The task is to find which of 15 crystals of three elements has a band gap of 2.715 eV, give or take 0.100 eV. Each candidate is calculated in turn with LDA+U, using VASP 6.6.1. The crystal structures used here had been relaxed beforehand with a different method, PBEsol. To guide the choice, the table below gives the mean atomic mass of each candidate, which is known in advance.

```json
[
  {"candidate": "GaCuSe2", "structure": "I-42d", "mean atomic mass (u)": 73},
  {"candidate": "LiWO2", "structure": "R-3m", "mean atomic mass (u)": 56},
  {"candidate": "CuRh2O4", "structure": "spinel", "mean atomic mass (u)": 48},
  {"candidate": "Rb2NiF6", "structure": "Fm-3m", "mean atomic mass (u)": 38},
  {"candidate": "KInSe2", "structure": "I-42d", "mean atomic mass (u)": 78},
  {"candidate": "CoPtO2", "structure": "R-3m", "mean atomic mass (u)": 72},
  {"candidate": "DyNiSb", "structure": "half-Heusler", "mean atomic mass (u)": 114},
  {"candidate": "TiTeO4", "structure": "Cmmm", "mean atomic mass (u)": 40},
  {"candidate": "MgCr2O4", "structure": "I4_1/amd", "mean atomic mass (u)": 27},
  {"candidate": "Rb3CrBr6", "structure": "I4/mmm", "mean atomic mass (u)": 79},
  {"candidate": "Sr2TiO4", "structure": "I4/mmm", "mean atomic mass (u)": 41},
  {"candidate": "La2Mn2O7", "structure": "Fd-3m", "mean atomic mass (u)": 45},
  {"candidate": "GdGa3O6", "structure": "R3", "mean atomic mass (u)": 46},
  {"candidate": "LiInSe2", "structure": "I-42d", "mean atomic mass (u)": 70},
  {"candidate": "ZnGeO3", "structure": "R3c", "mean atomic mass (u)": 37}
]
```

Earlier results for crystals of three elements show that those with a higher mean atomic mass mostly have a smaller band gap. This trend guides the choice among the candidates.

First in line is KInSe2, with a result of 1.210 eV. The result is below the target. Turning to a crystal with a lower mean atomic mass, we pick La2Mn2O7 (45 u) and get 0.945 eV. Contrary to what the mean atomic mass suggested, La2Mn2O7 takes the result further from the target. The rule of thumb has its limits, and we carry on. To bring the value up toward the target, we take ZnGeO3, with a lower mean atomic mass of 37 u. Its result is 1.966 eV. A straight line through the last two results puts the target at a mean atomic mass of about 31 u. Of the candidates left, MgCr2O4 comes nearest (27 u), and it gives 2.695 eV. This result is within the tolerance, and so this crystal is the answer to the search.